## Selecting from crystals of three elements by density

Which of 12 crystals of three elements has a density of 6.085 g/cm³, within 0.300 g/cm³? We calculate the density one candidate at a time with PBE in VASP.

Each candidate comes with a known mean atomic mass, listed below.

```
candidate         structure  mean atomic mass (u)
YFeO3      cubic perovskite                 38.55
Sr2NF                  R-3m                 52.06
LuRh2As2             P4/nmm                106.13
AlCu2Ag2               Immm                 73.96
AgAuSn2               P-3m1                135.56
Li5GeP3                C2/c                 22.25
Ca2ZnN2              I4/mmm                 34.71
AlGa2Bi3             P6_3mc                132.23
Ta12GaGe3              Fm-3                153.69
Cd5Se4S               I-4m2                 91.00
Mg2TeS                 R-3m                 52.07
Pb3TeSe2               Immm                151.19
```

Earlier results on crystals of three elements guide the search. In that group, crystals whose mean atomic mass is higher mostly have a higher density.

The first candidate is AlCu2Ag2, and its density comes out as 8.206 g/cm³.

We need a lower mean atomic mass and take YFeO3, with 38.55 u. It returns 5.946 g/cm³.

The result satisfies the target 6.085 g/cm³, so the search ends here. It takes two runs.